Choosing the biaxial strain in the (0001) plane that gives MoTeSe (P6_3mc) a wanted volume per atom

This search concerns MoTeSe (P6_3mc) and its volume per atom. The target is 21.23 Å³, with a tolerance of 0.05 Å³. The setting to vary is the biaxial strain in the (0001) plane, and the runs use PBE+D3(BJ) in GPAW 26.7.0. We can run calculations at the following settings only: -1.6, -0.8, 0, +0.8 and +1.6 %.

The search starts at +0.8 %. The result is 21.95 Å³. At this point the value is too high. The relevant fact is that stretching a crystal usually gives it more volume. This points to −0.8 % as the next setting. The run gives 21.40 Å³. A straight line through the two latest runs suggests about −1.29 %. The run is made at −1.6 %, the closest available setting. It gives 21.13 Å³. Between −1.6 % and −0.8 % the result passes the target of 21.23 Å³. Neither of these neighbouring settings lands within the tolerance. There is no further setting between them. The closest is −1.6 %, giving 21.13 Å³. Linear interpolation places the target at about −1.30 %.